For InAu2Pd (P4/mmm), the biaxial strain in the (001) plane was sought at which the volume per atom equalled 17.25 Å³ to within 0.02 Å³. All runs used PET-MAD-S 1.6 in UPET. Runs were possible only at -3, -2, -1 and 0 %.

The search started at 0 %, which gave 17.52 Å³. Because stretching a crystal usually gives it more volume, and because the value so far was too high, the search continued with -2 %. This run gave 17.26 Å³. This satisfied the target value, 17.25 Å³, within the tolerance. The search was stopped after two runs.